# Setting the volume per atom of W3Mo2 (Fmmm) by adjusting the strain along [001] under uniaxial stress

Using VASP 6.6.1 at the PBEsol level, I search for the strain along [001] under uniaxial stress that brings the volume per atom of W3Mo2 (Fmmm) to 15.620 Å³, with a tolerance of 0.009 Å³. I could only run calculations at -1.5, -0.75, 0, +0.75 and +1.5 %, so the answer is restricted to these settings.

I begin at -0.75 %, where I find 15.531 Å³. At this point my result was too low. It is known that stretching a crystal usually gives it more volume, so the next setting I chose was 0 %, and it yielded 15.576 Å³. A straight line through the last two runs reaches the target at about +0.73 %. The nearest available setting is +0.75 %, which gives 15.623 Å³. The result agrees with 15.620 Å³ within the tolerance, which concluded the search. In total I made three runs.